## How to find the biaxial strain in the (100) plane that gives HfGeSn2O8 (Pmmm) a wanted strain normal to the plane

Our question is simple to state: what biaxial strain in the (100) plane brings the strain normal to the plane of HfGeSn2O8 (Pmmm) to 0.56 %, to within 0.10 %? Calculations with PBEsol in VASP will tell us. Runs are available at -1.6, -0.8, +0.8 and +1.6 % and at no other settings.

A first calculation at +0.8 % yields -0.52 %. The result is too low, and a crystal that is stretched in a plane usually gets thinner across it. Following that, we choose -1.6 % for the next run and obtain 1.15 %. Drawing a straight line through the last two results, we expect the target near -0.75 %. We run at -0.8 %, the closest setting we can use, and get 0.56 %. At -0.8 % we get 0.56 %, which meets the target. The search needed three runs.